I tried to determine the biaxial strain in the (111) plane at which AlSb (zinc blende) reaches a volume per atom of 30.6 Å³, allowing a deviation of 0.1 Å³. All runs were done with PBE in ABINIT. I could only run the calculations at 0, +1, +2 and +3 %.

My first run, at +2 %, gave 31.1 Å³. The value so far was too high. Since stretching a crystal usually gives it more volume, I moved to 0 %, which gave 30.1 Å³. A linear estimate from the last two runs put the target at about +1.0 %. I could not use that value exactly, so I ran +1 % instead and obtained 30.6 Å³. That is close enough to the target of 30.6 Å³, and the search ended after three runs.

All of the runs from this section are summarised below in the order they were made.

| strain (%) | volume per atom (Å³) |
|---|---|
| 2 | 31.1 |
| 0 | 30.1 |
| 1 | 30.6 |